The question is which share of Se replaced by S gives Ga2CuPSe2 (I-4m2) a Young's modulus of 97 GPa, within 1 GPa. It is answered by calculations with PBEsol, carried out in the unnamed code. Calculations are available only at the following settings: 0, 25, 50, 75 and 100 %.

Starting at 0 %, the result is 93 GPa. The first run was made at a setting at one end of the range, and its value was too low, so only settings on one side remain. The next run therefore uses 25 %, which gives 97 GPa. As this falls within the tolerance, the search is complete.